For Bi7Br3 (C2/m), the question is which pressure brings the density to 8.84 g/cm³, within 0.05 g/cm³. Runs with PBEsol in the unnamed plane-wave code settle it. We are restricted to the settings 0, 1, 2 and 3 GPa, since these are the only ones for which calculations can be run.

Starting at 0 GPa, we find 8.60 g/cm³. It helps here to recall that pressure raises the density. The value obtained so far is too low, so the next run uses 2 GPa, on the side this indicates, and yields 9.06 g/cm³.

A straight line through the last two points meets the target at about 1.0 GPa. The nearest available setting, 1 GPa, yields 8.84 g/cm³. The result meets the target of 8.84 g/cm³ within the tolerance, which ends the search after three runs.